## A search over crystals of three elements for a given minimum direct gap

Which of these 11 crystals of three elements has a minimum direct gap of 5.24 eV, within 0.10 eV? To find out, I calculate the minimum direct gap for one candidate at a time with BLYP in Quantum ESPRESSO. I should mention that the geometries were relaxed with r2SCAN before these calculations were done. The mean atomic mass of each candidate is already known and is listed below.

```
candidate	structure	mean atomic mass (u)
NaSbF6	Fm-3m	32.3
HfSiSe4	I4_1/amd	87.1
AlInP2	R3m	50.9
AlGa2P3	P3m1	43.2
AlInAs2	R3m	72.9
AlAgTe2	I-42d	97.5
PbSb2O6	P-31m	60.7
KPbBr3	cubic perovskite	97.2
Mg2Hg3O5	Imm2	73.0
Ge2SiN4	P2_1/m	32.8
CoRh2O4	spinel	47.0
```

Earlier results for crystals of three elements show that those with a higher mean atomic mass mostly have a smaller minimum direct gap, so I used that to guide the choice. The first candidate was Ge2SiN4, with a minimum direct gap of 3.06 eV. Since the result is below the target, I moved to a lower mean atomic mass and took NaSbF6 (32.3 u), which gave 5.24 eV. Since that is close enough to 5.24 eV, this crystal is the one the search was meant to find, and the search ends after two runs.